## Selecting among films that contain cadmium by ionisation energy

The aim is to find which of 11 films that contain cadmium has an ionisation energy of 6.523 eV, to within 0.070 eV. The ionisation energy is calculated with r2SCAN in VASP, one candidate at a time.

Earlier calculations provide the mean nearest-neighbour distance of every candidate, as listed in the following table.

| candidate | crystal structure | film | mean nearest-neighbour distance (Å) |
|---|---|---|---|
| Zn2CdO3(100) | Cmc2_1 | 10.1 Å | 1.9645 |
| Na4ZnCdS4(001) | I222 | 5.4 Å | 2.5766 |
| CdHg2Te3(11-20) | P3m1 | 9.2 Å | 2.7777 |
| CdGeO3(11-20) | R-3c | 7.9 Å | 1.9284 |
| Cd3Se2S(001) | Immm | 11.8 Å | 2.6863 |
| Cd4TeSeS2(010) | Cm | 10.7 Å | 2.5667 |
| ZnCdHgTe3(11-20) | P3m1 | 4.5 Å | 2.6722 |
| CdSnPbTe3(11-20) | P3m1 | 8.8 Å | 2.9221 |
| Cd3SeS2(010) | Imm2 | 12.6 Å | 2.5238 |
| CdSb2(100) | Pna2_1 | 17.0 Å | 2.8070 |
| ZnCdO2(11-20) | P3m1 | 8.4 Å | 1.9870 |

For films that contain cadmium, previous results indicate that the mean nearest-neighbour distance and the ionisation energy tend to move in opposite directions, a larger mean nearest-neighbour distance mostly accompanying a lower ionisation energy. The next candidate is chosen with this in mind. The first calculation, for Cd3Se2S(001), yields 5.179 eV. The result is below the target, which points to a crystal with a smaller mean nearest-neighbour distance. ZnCdO2(11-20), whose mean nearest-neighbour distance is 1.9870 Å, gives 5.791 eV. Since the result falls short of the target, CdGeO3(11-20) is chosen next for its smaller mean nearest-neighbour distance of 1.9284 Å. Its value is 6.792 eV. The value is too high. A crystal with a larger mean nearest-neighbour distance is taken next, Zn2CdO3(100) (1.9645 Å), and gives 6.506 eV. This crystal matches the target within the tolerance and is the one sought.